## Selecting from calcium-doped crystals by change in volume per atom

Among 16 calcium-doped crystals, which has a change in volume per atom of 1.27 %, within 0.30 %? To find out, we calculated the change in volume per atom of one candidate at a time with r2SCAN in VASP.

Earlier calculations give the distance to the site's neighbours of every candidate. These values are collected in the table below.

```
candidate  crystal structure                      defect  mean distance to neighbours (Å)
SrSi2               I4_1/amd  Ca-doped, cell of 30 atoms                            3.257
WSi2                  I4/mmm  Ca-doped, cell of 27 atoms                            2.724
YNbNi2Sn2                R3m  Ca-doped, cell of 24 atoms                            3.012
LaB6                   Pm-3m  Ca-doped, cell of 56 atoms                            3.045
MgCdC2O6                 R-3  Ca-doped, cell of 40 atoms                            2.284
Y3ScO6                    R3  Ca-doped, cell of 30 atoms                            2.368
BaSi2                 P6/mmm  Ca-doped, cell of 36 atoms                            3.409
BaCl2               fluorite  Ca-doped, cell of 24 atoms                            3.007
YB6                    Pm-3m  Ca-doped, cell of 28 atoms                            3.012
KHF2                  I4/mcm  Ca-doped, cell of 32 atoms                            2.400
Y2ScGaN4                R-3m  Ca-doped, cell of 32 atoms                            2.429
Sr3AlO4F              I4/mcm  Ca-doped, cell of 36 atoms                            2.804
LiTaO3                   R3c  Ca-doped, cell of 40 atoms                            2.389
InGaZnO4                 R3m  Ca-doped, cell of 28 atoms                            2.329
BaWO4                 I4_1/a  Ca-doped, cell of 24 atoms                            2.599
BaH2                    Pnma  Ca-doped, cell of 24 atoms                            2.642
```

Among calcium-doped crystals, a larger distance to the site's neighbours mostly goes with a smaller change in volume per atom, according to earlier results. This guides which candidate to try next.

1. A first calculation for Ca-doped SrSi2 gives -1.00 %.
2. This is too low, so the next candidate should have a smaller distance to the site's neighbours. We chose Ca-doped BaCl2, with a distance to the site's neighbours of 3.007 Å, which gives -2.97 %.
3. For Ca-doped BaCl2, the value moved away from the target instead of toward it. Clearly the distance to the site's neighbours is not the only factor, but the search goes on. Since the result is too low, we moved to a smaller distance to the site's neighbours and calculated Ca-doped Y2ScGaN4 (2.429 Å), obtaining -0.04 %.
4. The value lies below the target. A crystal with a smaller distance to the site's neighbours is therefore next: Ca-doped InGaZnO4, whose distance to the site's neighbours is 2.329 Å. It gives 1.12 %.

This crystal satisfies the target of 1.27 %, which ends the search.